## Among crystals of space group R-3m, a crystal with the wanted mean nearest-neighbour distance

The question for this entry: which of 10 crystals of space group R-3m has a mean nearest-neighbour distance of 2.982 Å, within 0.040 Å? We calculate the mean nearest-neighbour distance with r2SCAN+rVV10 in VASP, one candidate at a time. We have the mean atomic mass for all candidates in hand. Here it is.

| candidate | mean atomic mass (u) |
|---|---|
| Ta3C2 | 113 |
| La2GeI2 | 121 |
| AlSiS | 29 |
| C | 12 |
| TiTaO4 | 49 |
| NaCuCl2 | 39 |
| Ti4WC5 | 44 |
| HgAsSe2 | 108 |
| CdI2 | 122 |
| TlBiSe2 | 143 |

A useful guide for crystals of space group R-3m: in earlier results, a higher mean atomic mass mostly came with a larger mean nearest-neighbour distance. We choose candidates with this in mind. The first candidate is TlBiSe2. Its mean nearest-neighbour distance comes out as 3.031 Å. To bring the value down we choose a lower mean atomic mass: CdI2 has 122 u and gives 3.000 Å. That meets the target of 2.982 Å within the tolerance, and the search stops here.